We look among 12 crystals of space group P2_1/c for one with an effective hole mass of 3.47 mₑ, within 0.08 mₑ. The candidates are calculated one after the other with PBE, using VASP.

Earlier calculations give the minimum direct gap for every candidate, as set out in the following table.

\begin{tabular}{lr}
\hline
candidate & minimum direct gap (eV) \\
\hline
HfSiO4 & 3.10 \\
Na2ZnS2 & 2.30 \\
ZrGeO4 & 2.39 \\
HfTiO4 & 2.12 \\
BaPSe3 & 2.15 \\
NaSb & 0.58 \\
Ca2Bi2O5 & 2.07 \\
YTaO4 & 3.85 \\
TiGeO4 & 1.47 \\
HfGeO4 & 2.39 \\
ScAl2InO6 & 1.93 \\
SnPTe3 & 0.60 \\
\hline
\end{tabular}

Among crystals of space group P2_1/c, a larger minimum direct gap has mostly gone together with a larger effective hole mass in earlier results, and this is used to choose among the candidates.

We start with ScAl2InO6. Its effective hole mass is 1.28 mₑ. Since the value falls short of the target, the next candidate should have a larger minimum direct gap. This is YTaO4, at 3.85 eV, which yields 3.52 mₑ. This is the crystal that was sought, so the search stops after two runs.